Which strain along [0001] under uniaxial stress gives Zn2SeS (P3m1) the wanted mean nearest-neighbour distance

The question was at which strain along [0001] under uniaxial stress the mean nearest-neighbour distance of Zn2SeS (P3m1) reached 2.380 Å, within 0.001 Å. We answered it with PET-OMat-S calculations in UPET 0.3.1. The available settings were -2.25, -1.5, -0.75 and 0 %. No others could be used.

First we tried 0 %. That gave 2.393 Å. Stretching a crystal usually moves its atoms apart. The value so far was too high, so this fixed the side to search. We ran -0.75 % and obtained 2.388 Å.

A linear estimate put the target at about -1.95 %. The next run used -2.25 %, the nearest setting. Result: 2.379 Å. That fell within the tolerance. No further run was needed.